### Biaxial strain in the (001) plane as a means of setting the mean nearest-neighbour distance of Li2CuS2 (P-4m2)

For Li2CuS2 (P-4m2), we seek the biaxial strain in the (001) plane that yields a mean nearest-neighbour distance of 2.401 Å to within 0.002 Å, by means of PBE calculations in SIESTA. No settings other than -3, -1.5, 0, +1.5 and +3 % were included in the calculations.

Starting at 0 %, we obtain 2.386 Å. The result to date is too low. It is established that stretching a crystal usually moves its atoms apart, so the search continues with +3 %, for which a value of 2.402 Å is obtained. This value meets the target within the tolerance, and no further calculations are required.